At which thickness of a film with (001) faces does YN (rock salt) have an electron affinity of 2.581 eV? A deviation of up to 0.010 eV is accepted. The search uses HSE06@PBE calculations run in GPAW 26.7.0. Structures were not relaxed in this step. They had been relaxed beforehand with r2SCAN. Calculations can be performed at 7.4, 12.3, 17.2 and 22.1 Å and at no other setting.

The first setting is 7.4 Å. It yields 2.401 eV. Run 1 used the outermost setting. The value was below the target. Settings past this end do not exist. The search therefore continues inward with 17.2 Å. This run gives 2.630 eV. The target is enclosed by the runs at 7.4 Å and 17.2 Å. The next run is placed at 12.3 Å. The result is 2.575 eV. The tolerance is met. The search concludes with three runs in total.